The aim is to find the biaxial strain in the (0001) plane that brings the band gap of MgAl2O4 (R3m) to 5.747 eV, with a tolerance of 0.006 eV. Runs were done with LAK in VASP. Apart from -1.5, -1, -0.5 and 0 %, no settings are accessible to the runs.

The initial run was done at 0 % and yields 5.696 eV. -0.5 % was taken next, giving 5.731 eV. This follows because the first run, made at an extreme setting, was too low, so only settings on one side were left. Moving in the same direction, a run at -1 % was made, since the last step did not go far enough. It yields 5.760 eV. Neither -1 % nor -0.5 % gives a result within tolerance, although the target of 5.747 eV lies between them and no setting exists in between. The nearer of the two is -1 %, at 5.760 eV. Interpolating linearly, the target would be reached at about -0.78 %.

A summary of all runs, in the order of execution, is given here.

| strain (%) | band gap (eV) |
|---|---|
| 0 | 5.696 |
| -0.5 | 5.731 |
| -1 | 5.760 |